Using PET-OMAD-S in UPET, we searched for the biaxial strain in the (001) plane giving a density of 9.138 g/cm³ for In2AuSb2 (P-1), to within 0.010 g/cm³. The available runs covered -1.5, -0.75, 0, +0.75 and +1.5 % and no other settings.

A first run at 0 % gave 9.043 g/cm³.

So far the value had been too low. As stretching a crystal usually lowers its density, the search continued at -1.5 %, where the result was 9.169 g/cm³.

The results at -1.5 % and 0 % bracketed the target. A run at -0.75 %, between the two, gave 9.113 g/cm³.

No setting met the tolerance. The target of 9.138 g/cm³ lay between the results for -1.5 % and -0.75 %, which are neighbouring settings, but neither was close enough. The closest was -0.75 %, at 9.113 g/cm³, and a straight line between the two results reached the target at about -1.08 %.

The table below lists all runs described above, in the order in which they were made.

| strain (%) | density (g/cm³) |
|---|---|
| 0 | 9.043 |
| -1.5 | 9.169 |
| -0.75 | 9.113 |